Target: a mean nearest-neighbour distance of 2.5232 Å, within 0.0300 Å, among 13 crystals of space group R-3m. Candidates are run one by one with PBEsol in VASP.

The table gives the known mean atomic mass for every candidate.

```
candidate    mean atomic mass (u)
KLaO2                       52.50
MgZn3Ge2O8                  35.26
Cs4GaPCl12                  58.76
NbW4                       165.65
ZrVN2                       42.55
Hf2Cr3CN4                   58.10
Mg2ScGa3O8                  30.77
Nb2FePt3                   137.82
CsMgCl3                     52.71
Ta2NbW2C5                   88.25
NaYbSe2                     88.50
Rb2PbSeSO6                  53.20
Sc2GeTe2Se2                 82.24
```

Earlier results for crystals of space group R-3m show that those with a higher mean atomic mass mostly have a larger mean nearest-neighbour distance. This guides the choice here. The search starts with NaYbSe2, which gives 2.8464 Å. Too high, so next is CsMgCl3, with its lower mean atomic mass (52.71 u). It comes out at 2.7096 Å. Too high. Next comes Mg2ScGa3O8, with a lower mean atomic mass of 30.77 u, giving 1.9939 Å. On a straight line through the last two points, the target lies near a mean atomic mass of 47.00 u. ZrVN2 (42.55 u) is nearest and yields 2.1364 Å. That is too low, so a crystal with a higher mean atomic mass is next: KLaO2, at 52.50 u. It gives 2.5427 Å. This is the crystal that was sought, and the search ends.